Here we search for the shear strain ε_xy that gives BeSe (zinc blende) a shortest interatomic distance of 2.229 Å, within 0.001 Å, using PBE in the unnamed code. The choice is limited to 0, +0.29, +0.57, +0.86, +1.14, +1.43, +1.71 and +2 %, the only settings at which runs can be made.

We start at +1.71 % and get 2.227 Å. This is below the target, but one point does not give a direction. A second run at +2 % gives 2.225 Å. Draw a straight line through the last two results: it hits the target near +1.42 %. The nearest setting we can use is +1.43 %, and it gives 2.230 Å. That is close enough to 2.229 Å, so we stop.